The task: find the biaxial strain in the (100) plane at which the band gap of HfWO5 (Cm) comes to 0.950 eV, within 0.005 eV. The runs use PBE in CP2K 2026.2. Structure relaxation was done separately, with PBEsol. We may pick from -0.5, 0, +0.5 and +1 %. No other setting can be run.

The first run, at 0 %, gives 0.898 eV. This falls short of the target. A single point cannot show the way. At -0.5 %, the second run gives 0.845 eV. A straight line through the last two runs reaches the target near +0.49 %. The closest available setting is +0.5 %. It gives 0.936 eV. Closer, but not there. A run further on, at +1 %, gives 0.950 eV. Close enough. The target of 0.950 eV is reached, and the search ends after four runs.